Wanted is the biaxial strain in the (0001) plane at which the in-plane stress of Ga2TeSe (P6_3mc) comes to -1.71 GPa, give or take 0.20 GPa. The answer comes from calculations with r2SCAN+D3(BJ) in VASP 6.6.1. The available settings are limited to -1.6, -0.8, +0.8 and +1.6 %.

At +1.6 %, the first calculation gives 1.59 GPa. So far the value is too high. It is known that more stretching needs more tensile stress. This points to +0.8 % as the next setting. The result is 0.84 GPa. A straight line through the last two runs reaches the target near -1.92 %. The nearest available setting is -1.6 %, which gives -1.84 GPa. This is within the tolerance of the target. The search ends with three runs in total.